For Li2MoSnO6 (R-3), we look for the biaxial strain in the (0001) plane that brings the volume per atom to 9.644 Å³, allowing a deviation of 0.030 Å³, and we do so by running LDA calculations in VASP. In answering this, we are restricted to the settings at which a run can be made, namely -4.5, -3, -1.5 and 0 %.

At 0 %, the first calculation gives a value of 10.192 Å³. So far the result is too high. Physics tells us that stretching a crystal usually gives it more volume, and following that hint we move to −1.5 %, where the value comes out at 10.022 Å³. By a linear estimate from the last two runs, the target should lie at about −4.8 %. The run at −4.5 %, the nearest setting available, gives 9.656 Å³. The result therefore lies close enough to the target of 9.644 Å³, and we stop after three runs.

All of the runs described above appear in the table below, which keeps them in the order in which they were made.

| strain (%) | volume per atom (Å³) |
|---|---|
| 0 | 10.192 |
| −1.5 | 10.022 |
| −4.5 | 9.656 |